## Matching a required entropy at 298 K within a set of crystals with the half-Heusler structure

Using UPET 0.3.1 at the PET-OMAD-S level, I search 14 crystals with the half-Heusler structure for an entropy at 298 K of 30.4 J/(K·mol of atoms), with a tolerance of 0.4 J/(K·mol of atoms), calculating one candidate at a time. The table gives the volume per atom of every candidate, as obtained in earlier calculations.

| candidate | volume per atom (Å³) |
|---|---|
| MgAgSn | 22.3 |
| MgNiAs | 15.7 |
| PtIrSi | 14.7 |
| LiAlGe | 17.6 |
| NaLiS | 19.4 |
| NbRuSi | 16.7 |
| ScAuGe | 19.8 |
| ScAuSn | 22.0 |
| NaAlGe | 20.9 |
| LiMgSb | 23.9 |
| ScCuSn | 19.4 |
| MgAgBi | 24.3 |
| MgNiBi | 19.7 |
| ScAuSi | 19.1 |

For crystals with the half-Heusler structure, earlier results indicate that the entropy at 298 K is mostly higher where the volume per atom is larger. This guides my choice.

I begin with ScAuGe and find an entropy at 298 K of 35.6 J/(K·mol of atoms). The result exceeds the target. I therefore choose NbRuSi, whose volume per atom is smaller at 16.7 Å³, and obtain 31.0 J/(K·mol of atoms). Following a straight line through the last two results, the target should lie near a volume per atom of 16.3 Å³. The closest remaining candidate, MgNiAs at 15.7 Å³, gives 30.3 J/(K·mol of atoms). The value agrees with 30.4 J/(K·mol of atoms) within the tolerance, so this crystal is the answer to the search.